The task was to find which of 8 crystals of space group I4mm had a net spin moment per atom of 1.55 μB, within 0.04 μB. The net spin moment per atom was calculated with PBEsol in the unnamed code for one candidate at a time. Before the search, the density of states near the Fermi level of each candidate was collected from earlier calculations:

```
candidate  DOS within 0.2 eV of the Fermi level (states/eV per atom)
TiAlRu                                                         0.988
FeCoNi                                                         1.132
Fe2CoNi2                                                       1.040
LuVCd                                                          1.004
Fe3CoPd3                                                       0.778
Mn2Fe2Co                                                       1.024
SrMnOsO4                                                       0.391
SrMn2BiO6                                                      0.123
```

Earlier results showed a trend for crystals of space group I4mm: those with a higher density of states near the Fermi level mostly had a larger net spin moment per atom. This guided which candidate was tried.

The search began with SrMn2BiO6. Its net spin moment per atom came out as 0.70 μB. This was too low, so a crystal with a higher density of states near the Fermi level was chosen next: Fe3CoPd3, whose density of states near the Fermi level was 0.778 states/eV per atom. It gave 1.57 μB. The result was within the tolerance, so this crystal was the one looked for.